Searching films that contain magnesium for a target electron affinity

Which of 10 films that contain magnesium has an electron affinity of 3.971 eV, within 0.060 eV? Each candidate is calculated in turn. The calculations use r2SCAN in VASP 6.6.1. Each candidate already has a calculated band gap. The values are as follows.

| candidate | crystal structure | film | band gap (eV) |
|---|---|---|---|
| MgPbTeSe(11-20) | R3m | 4.3 Å | 2.27 |
| MgHg2Te2S(11-20) | P3m1 | 8.9 Å | 1.41 |
| MgZn3Cd2S6(10-10) | P31m | 17.6 Å | 2.64 |
| MgBeSe2(11-20) | P3m1 | 11.6 Å | 3.62 |
| MgGeN2(11-20) | R3m | 9.6 Å | 1.06 |
| MgZn4Te5(11-20) | R3m | 8.7 Å | 2.44 |
| MgZn4SeS4(11-20) | R3m | 5.8 Å | 2.96 |
| MgSiN2(11-20) | R-3m | 4.2 Å | 0.86 |
| MgF2(001) | rutile | 7.5 Å | 6.89 |
| Mg4PBr5(10-10) | P-62m | 20.4 Å | 2.73 |

Earlier results cover films that contain magnesium. In them, a smaller electron affinity usually accompanies a larger band gap. That trend guides which candidate comes next.

A first calculation for MgZn3Cd2S6(10-10) gives 3.733 eV. The result is too low. Next comes MgPbTeSe(11-20), with a smaller band gap of 2.27 eV. Its value is 3.116 eV. For MgPbTeSe(11-20), the value went the wrong way. The rule of thumb failed here. The band gap alone does not decide. The search continues. To bring the value up, the next pick had a smaller band gap. It was MgGeN2(11-20), whose band gap was 1.06 eV, and the result was 3.979 eV. The match is found. The search ends here, after three runs.